Minimum direct gap of MgZn2O3 (P-3m1) as a function of pressure

The question is which pressure brings the minimum direct gap of MgZn2O3 (P-3m1) to 1.915 eV, with a tolerance of 0.020 eV. It is answered with PBE calculations in FLEUR MaX-R8.1. Results can be obtained for 0, 3, 6, 9 and 12 GPa, and for no setting in between or beyond.

The initial run is at 0 GPa. It gives 1.739 eV.

Starting from an extreme setting gave a value that is too low. That leaves settings on one side only, and the next run, with 6 GPa, gives 1.929 eV.

The result lies close enough to the target of 1.915 eV, so no further run is needed.